The task is to find the biaxial strain in the (110) plane at which CdTe (rock salt) has a density of 7.17 g/cm³, to within 0.01 g/cm³. Each run uses r2SCAN in VASP. Runs can only be done at -1.5, -0.75, 0, +0.75 and +1.5 %. Nothing in between is available.

At 0 %, the first calculation yields 7.08 g/cm³.

We know that stretching a crystal usually lowers its density. With the value so far too low, the next setting to try is -0.75 %. It gives 7.13 g/cm³.

A straight line through the last two runs reaches the target at about -1.35 %. The nearest available setting is -1.5 %, which gives 7.19 g/cm³.

The search ends without a setting inside the tolerance. 7.17 g/cm³ falls between the results for -1.5 % and -0.75 %. Closest: -1.5 %, with 7.19 g/cm³. Interpolating linearly between the two gives roughly -1.25 %.